## Finding the biaxial strain in the (0001) plane that gives TaNbN2 (P-6) a chosen volume per atom

This section records a search for the biaxial strain in the (0001) plane at which the volume per atom of TaNbN2 (P-6) equals 11.69 Å³ to within 0.02 Å³. All runs used PET-OMat-S in UPET. My runs can be set up at -2.4, -1.6, -0.8 and 0 % and nowhere else.

A first calculation at -1.6 % gives 11.42 Å³. The current value is too low. From physics, stretching a crystal usually gives it more volume. The next setting is therefore -0.8 %, and there the value is 11.55 Å³. The linear estimate from the last two runs is about +0.06 %. I used 0 %, the nearest setting available, and it gives 11.69 Å³. With this result the search is finished, after three runs in total.